The goal is a density of 6.36 g/cm³ for Ba3Ti2SnO9 (Cmmm), within 0.01 g/cm³. We look for the biaxial strain in the (001) plane that gives it. The runs use MACE-MPA-0 in MACE. There are runs at -3, -2, -1 and 0 %. Those are the only settings we can use.

Start with −2 %. The value comes out at 6.44 g/cm³. Right now we are too high. From physics, stretching a crystal usually lowers its density. So the next run should use −1 %. That run gives 6.36 g/cm³. That is close enough to the target. The search took two runs.